We search 15 crystals of space group Imm2 for a minimum direct gap of 1.051 eV, within 0.100 eV. Candidates are calculated one by one with HSE06@PBE in GPAW. Before these calculations, each structure was relaxed with PBEsol. The mean atomic mass of every candidate is known in advance. It is listed below.

| candidate | mean atomic mass (u) |
|---|---|
| Sn2SeS3 | 68.76 |
| SiC3 | 16.03 |
| Al2In3As5 | 77.30 |
| Al3SbAs2 | 58.76 |
| Cd4HgS5 | 81.05 |
| ZrSi2GeO8 | 29.00 |
| Cd4HgSe5 | 104.51 |
| AlIn2N3 | 49.77 |
| Sr2Ca2Bi2O | 98.48 |
| Si2SnPbO8 | 42.51 |
| AlIn2P3 | 58.26 |
| HfSi2GeO8 | 36.27 |
| Si2Ge3SnN8 | 36.06 |
| Zn2HgSe3 | 94.71 |
| CaHfAl2O6 | 36.85 |

For crystals of space group Imm2, earlier results show that a higher mean atomic mass mostly goes with a smaller minimum direct gap. This guides the choice.

Si2Ge3SnN8 is tried first. Its minimum direct gap is 3.524 eV. The value is too high. Next comes Cd4HgS5, whose mean atomic mass is higher, at 81.05 u. It gives 1.659 eV. Assuming a straight line through the last two results, the target lies at a mean atomic mass of about 95.72 u. We pick Zn2HgSe3, whose mean atomic mass of 94.71 u is closest, and get 1.296 eV. A linear estimate from the last two points gives a mean atomic mass of about 103.93 u. Of those left, Cd4HgSe5 comes nearest, with 104.51 u. It gives 1.031 eV. That matches the target of 1.051 eV. The search ends here.